This search looks for the strain along a shortest lattice vector under uniaxial stress at which the minimum direct gap of MoSeS (single layer) equals 1.204 eV within 0.008 eV. Each run is a GFN1-xTB calculation in tblite 0.8.0. Calculations can be run at 0, +1.2, +2.4 and +3.6 %, but not at values in between or beyond these.

I start at 0 %, which gives 1.366 eV. Because the first run, at the end of the range, gave a value that was too high, I could only move in one direction. I chose +2.4 % and obtained 1.261 eV. A linear estimate from the last two runs puts the target near +3.7 %, so I run at +3.6 %, the closest setting available. It gives 1.208 eV. The value is within the tolerance, which completes the search in three runs.